## The volume per atom of Ru (hcp) as a function of strain along [11-20] under uniaxial stress

At what strain along [11-20] under uniaxial stress would the volume per atom of Ru (hcp) reach 12.89 Å³, within 0.01 Å³? Calculations with LDA in GPAW were used to find out. Only a fixed set of settings was available for the simulations: -1.5, -0.75, 0, +0.75 and +1.5 %.

A first calculation at 0 % yielded 13.00 Å³. The value so far was too high. Since stretching a crystal usually gives it more volume, the next run used −1.5 %, which gave 12.90 Å³. That settled it. The result lay within the tolerance, and two runs had been enough.